Question: which of the 11 films with (010) faces has an electron affinity of 3.971 eV, within 0.090 eV? The electron affinity is calculated with PBE in VASP, one candidate at a time. The geometries used here come from a relaxation with PBEsol.

Values of band gap from earlier calculations are as follows.

```
candidate      crystal structure                   film  band gap (eV)
ZrHfO4(010)                    –  7 Å, O at the surface           3.54
Mg5Se2S3(010)                 Cm                  6.1 Å           2.81
InTe(010)                   C2/m                  8.9 Å           0.55
MgGeN2(010)               Pna2_1                 16.6 Å           2.28
PbSO3(010)                P2_1/m                 10.6 Å           3.14
V2O5(010)                   Pmmn                 11.5 Å           1.18
SiO2(010)                 Pna2_1                  7.1 Å           3.64
Sr2ZnWO6(010)             P2_1/c                 11.2 Å           2.21
SrSnS3(010)                 Pnma                  5.8 Å           1.64
ScAlInN3(010)               Imm2                  8.9 Å           1.61
AlGa2As3(010)               Imm2                  6.0 Å           0.24
```

Trend for films with (010) faces from earlier results: larger band gap, mostly smaller electron affinity. The candidates are chosen accordingly.

The first candidate is Mg5Se2S3(010). Its electron affinity: 3.120 eV. Below the target, so the choice moves to a smaller band gap. SrSnS3(010) (1.64 eV) gives 4.489 eV. Linear estimate from the last two results: band gap about 2.08 eV. Closest remaining candidate: Sr2ZnWO6(010), at 2.21 eV. Result: 3.805 eV. No crystal found. The band gap sought lies between 1.64 eV and 2.21 eV, as follows from the results so far and the rule guiding the search. None of the remaining untried candidates has a band gap there. Closest value: 3.805 eV, for Sr2ZnWO6(010).